Finding the share of Mg replaced by Ca that gives MgSe (wurtzite) a desired maximum zone-centre vibration frequency

We next determine the share of Mg replaced by Ca that gives MgSe (wurtzite) a maximum zone-centre vibration frequency of 318.58 cm⁻¹, within 4.00 cm⁻¹, through a series of r2SCAN calculations in the unnamed plane-wave code. Runs are available at 0, 25, 50, 75 and 100 % and at no other settings.

At 100 %, the starting point, the result is 240.26 cm⁻¹. Because the first run was already at a limit of the range and came out too low, the remaining choices all fall on one side. 75 % was next in line and produced 263.51 cm⁻¹. The linear estimate based on the last two runs is about 16 %. Running at 25 %, the nearest setting on offer, gives 303.23 cm⁻¹. A straight line through the last two runs reaches the target at about 6 %. The nearest available setting is 0 %, which gives 316.43 cm⁻¹. This is close enough to 318.58 cm⁻¹ to satisfy the tolerance, and the search stops at this point.